This page follows a search among 11 crystals that contain aluminium for a minimum direct gap of 1.187 eV, within 0.090 eV. Each candidate gets its own LDA calculation in CP2K 2026.2. The table below lists the volume per atom of each candidate from earlier calculations.

```
candidate     structure  volume per atom (Å³)
ZnAl2S4          spinel                 17.30
Al6AsP5            P3m1                 20.37
AlB2N3         P6_3/mcm                 10.64
MgAlGa3CdO8         R3m                 10.58
Sc2AlInN4          R-3m                 10.58
YAl2GaN4           P3m1                 12.07
AlGaIn4Se3S3         Cm                 22.96
AlGa3Sb4             Cm                 27.92
AlIn3As4          P-43m                 26.15
AlBAs2              R3m                 17.68
Al5GaAs6           Pmm2                 22.31
```

Among crystals that contain aluminium, a larger volume per atom mostly goes with a smaller minimum direct gap, according to earlier results. This guides which candidate we try. Our first calculation, for Al6AsP5, yields 2.166 eV. The result is too high. Next comes AlGa3Sb4, whose volume per atom is larger at 27.92 Å³, and it yields 0.177 eV. Fitting a straight line to the last two results gives about 24.09 Å³ for the volume per atom. The closest candidate left is AlGaIn4Se3S3 (22.96 Å³), which yields 1.390 eV. Since the value is too high, we try AlIn3As4, which has a larger volume per atom (26.15 Å³). It gives 0.205 eV. This search finds no match. Going by the results and the rule that guides the search, the wanted volume per atom lies between 22.96 Å³ and 26.15 Å³. None of the candidates we have not yet tried fall in that window. The best result remains AlGaIn4Se3S3's, at 1.390 eV.